I looked for the biaxial strain in the (001) plane at which the effective hole mass of SnSiO4 (P2_1/c) reaches 1.521 mₑ, within 0.005 mₑ, by calculating it with r2SCAN in GPAW. Only -2.4, -1.2, 0, +1.2 and +2.4 % can be used as settings.

I started at -2.4 %, which gives 1.425 mₑ. The value from the first run, taken at an end of the range, was too low. The settings left to try all lie on the same side of it. Of these, -1.2 % is next, with a result of 1.440 mₑ. Since the last step did not go far enough, I moved on to 0 % and obtained 1.461 mₑ. Drawing a straight line through the two most recent results puts the target at roughly +3.4 %. The nearest setting I can use is +2.4 %. It gives 1.524 mₑ. The value is within the tolerance, so the search was complete after four runs.